So for Al2O3 (C2/m), we're looking for the biaxial strain in the (001) plane where the minimum direct gap comes out at 4.53 eV, within 0.03 eV. The runs are PBE, done in VASP. Runs are possible at -2, -1, 0, +1 and +2 %. That's the full list.

First run: +2 %. Result: 4.35 eV. Too low at the extreme setting. So we can drop that end and look only the other way. +1 % is next. The result is 4.55 eV. Close enough to 4.53 eV. We can stop. If we interpolate between the runs, we'd hit exactly 4.53 eV at about +1.10 %.